**Finding the strain along [110] under uniaxial stress that gives BaO2 (I4/mmm) the transverse strain we want**

The question here is simple: which strain along [110] under uniaxial stress gives BaO2 (I4/mmm) a transverse strain of 0.37 %, to within 0.03 %? We answer it step by step with r2SCAN+D4 calculations in VASP. Only the following settings are available for the runs: -1.5, -0.75, +0.75 and +1.5 %.

At -0.75 %, the first run comes out at 0.17 %.

So far the value is too low. Since a crystal that is stretched in one direction usually shrinks across it, the next setting to try is -1.5 %, which gives 0.35 %.

This is near enough to 0.37 %, so we stop after two runs.